### The Fermi velocity of MnB2 (P6/mmm) as a function of biaxial strain in the (11-20) plane, and where it meets the target

To see at which biaxial strain in the (11-20) plane MnB2 (P6/mmm) attains a Fermi velocity of 4.82 ×10⁵ m/s, within 0.02 ×10⁵ m/s, we run a sequence of calculations with optB88-vdW in SIESTA 5.4.2. The geometry of each crystal comes from an earlier relaxation with PBE. The calculations are limited to a fixed set of settings, namely -3.6, -2.4, -1.2 and 0 %, and no values in between are available.

A first run at -2.4 % yields 4.94 ×10⁵ m/s. That is too high, and from one run we cannot tell which way to go. So we try -1.2 % as well, which gives 4.83 ×10⁵ m/s. This result is within the tolerance, so the search is finished.